SevenNet calculations with SevenNet-l3i5 guide the search. The target is a strain normal to the plane of −0.558 % for AlGa2InO6 (Cm), within 0.100 %. We vary the biaxial strain in the (001) plane. The runs exist for -1.6, -0.8, +0.8 and +1.6 %, and for no other settings.

At +1.6 % the calculation gives −1.129 %. Physics points the way here: a crystal that is stretched in a plane usually gets thinner across it. With the value too low, we pick +0.8 %. The result is −0.576 %. This meets the target of −0.558 %. The search ends.